Calculations with PBE, performed in GPAW 26.7.0, are used to locate the strain along [110] under uniaxial stress at which YInN2 (P4/mmm) has a volume per atom of 13.88 Å³, within 0.01 Å³. Within this study, a crystal can be computed at -2, -1, 0, +1 and +2 % only.

The first run, at 0 %, gives 13.95 Å³.

It is well established that stretching a crystal usually gives it more volume. As the current result was too high, the setting −1 % was the sensible next choice, and it returned 13.88 Å³.

That is close enough to the target of 13.88 Å³, so the search stops after two runs.